## Screening crystals of space group P-4m2 by density

Task: among 9 crystals of space group P-4m2, find one with a density of 4.4 g/cm³ to within 0.2 g/cm³. Candidates are calculated one after another with PET-OMat-S in UPET. For guidance, the mean atomic mass of each candidate, already known:

| candidate | mean atomic mass (u) |
|---|---|
| AlGaAsP | 50.65 |
| ZnSnS2 | 62.05 |
| Co2CuAg3Sn2 | 92.81 |
| Ga2In4Sb3As3 | 99.06 |
| TiPt2Mo5 | 114.72 |
| Al2GaInSb4 | 90.69 |
| NaMgCuTe2 | 73.21 |
| Al2SbAs | 62.66 |
| Nb5CrGa2 | 82.00 |

Earlier work on crystals of space group P-4m2 suggests a rule of thumb: where the mean atomic mass is higher, the density is mostly higher too. We follow it here.

AlGaAsP goes first and gives 3.8 g/cm³. Too low, so we chose ZnSnS2, with a higher mean atomic mass of 62.05 u. It gives 3.9 g/cm³. Below target. Next is Al2SbAs, with a higher mean atomic mass (62.66 u). Result: 3.9 g/cm³. That falls short. Trying a higher mean atomic mass with NaMgCuTe2 (73.21 u) gives 4.3 g/cm³. This one fits 4.4 g/cm³ within the tolerance, so the search ends here after four runs.